**GaInSbP (P3m1): adjusting biaxial strain in the (0001) plane to reach a set minimum direct gap**

Goal: a minimum direct gap of 0.54 eV (within 0.01 eV) for GaInSbP (P3m1), reached by changing the biaxial strain in the (0001) plane. Calculations were done with HSE06 in VASP. Structure relaxation had been done in advance, with PBE. Only the settings -2.4, -1.2, 0, +1.2 and +2.4 % were available for the runs.

The first run, at 0 %, gave 0.45 eV. Too low. With only one point the direction was unclear, so we ran a second calculation at −1.2 %, which gave 0.52 eV. Still short of the target, though moving the right way. We went on to −2.4 %, which gave 0.55 eV. With that, the target was met and the search was closed.

The table below lists every run in the order it was carried out.

```
strain (%),minimum direct gap (eV)
0,0.45
-1.2,0.52
-2.4,0.55
```